The question is at which pressure the minimum direct gap of LiNbO3 (R-3c) reaches 2.693 eV, within 0.008 eV. I answered it with PBEsol calculations in VASP. Only the following settings are available for the runs: 0, 4, 8 and 16 GPa.

At 8 GPa the result is 2.727 eV. Too high, but a single run doesn't show the trend. A second run at 0 GPa gives 2.646 eV. The linear estimate through the last two runs is about 4.6 GPa. Running the nearest setting, 4 GPa, gives 2.688 eV. That is within the tolerance, so the search stops here.